## Search over biaxial strain in its plane for a target ionisation energy of SnS2 (single layer)

Target: an ionisation energy of 7.054 eV (tolerance 0.020 eV) for SnS2 (single layer), to be reached by adjusting the biaxial strain in its plane. Method LDA, code GPAW 26.7.0. Only the settings -2.4, -1.2, 0, +1.2 and +2.4 % are available for runs.

The first run, at −1.2 %, gives 6.763 eV. The value is too low, and a single point gives no direction. A second run at +1.2 % gives 6.974 eV. The last two results, joined by a straight line, reach the target at about +2.1 %. At +2.4 %, the nearest available setting, the result is 7.059 eV. This matches the target within tolerance. Three runs in total.